Using r2SCAN in VASP 6.6.1, I searched for the biaxial strain in the (0001) plane at which Ba2TlPCl2 (P-6m2) has a volume per atom of 35.61 Å³, to within 0.10 Å³. The available runs cover 0, +1.5, +3 and +4.5 % and nothing in between.

At 0 % the result is 34.85 Å³.

At this point the value was too low, and it is known that stretching a crystal usually gives it more volume. Following that, I tried +1.5 %, which gave 35.55 Å³. That is close enough, so no further runs were needed.